I wanted to find the share of Cd replaced by Bi at which the lattice parameter a of Cd2Sn2Sb3P (C2) reaches 14.04 Å, within 0.01 Å, using HSE06 calculations in the unnamed plane-wave code. My runs are restricted to a fixed set of settings, namely 0, 8.33, 12.5 and 25 %.

The first run, at 0 %, gave 13.99 Å.

I started at the end of the available range and got a value that was too low. That leaves only the settings on one side, and I continued with 8.33 %, which gave 14.04 Å. The result lies within the tolerance of the target, so no further runs are needed.